Among 8 crystals that contain boron, one with a net spin moment per atom of 0.563 μB, within 0.020 μB, was sought. The net spin moment per atom was calculated for one candidate at a time with GPAW 26.7.0 at the WC level. Structural relaxation had been performed with PBEsol before the calculations reported here. Values of density of states near the Fermi level from earlier calculations are collected below for all candidates.

| candidate | structure | DOS within 0.2 eV of the Fermi level (states/eV per atom) |
|---|---|---|
| Mn4AlGaB4 | Cmmm | 0.603 |
| Co4BC | I422 | 1.096 |
| Mn4FeNiB4 | C2/m | 0.918 |
| FeB | Pnma | 0.791 |
| AlGaFe4B4 | Cmmm | 0.492 |
| CoNi3B2 | Fmm2 | 0.721 |
| FeCoB2 | Pmc2_1 | 0.580 |
| FeNiB | Ima2 | 0.786 |

In earlier results for crystals that contain boron, candidates with a higher density of states near the Fermi level mostly showed a larger net spin moment per atom as well. The search is directed accordingly.

1. For AlGaFe4B4, calculated first, the result was 0.472 μB.
2. Since the last result was too low, a candidate with a higher density of states near the Fermi level was taken. For FeCoB2 (0.580 states/eV per atom), 0.248 μB was obtained.
3. Contrary to the rule of thumb, the result for FeCoB2 departed from the target. The density of states near the Fermi level alone is thus insufficient as a guide, and the search was continued. A result below the target was obtained, so FeB was selected, having a higher density of states near the Fermi level of 0.791 states/eV per atom. The calculation gave 0.552 μB.

For FeB, 0.552 μB was obtained, which lies within the tolerance. The search was thus completed after three runs.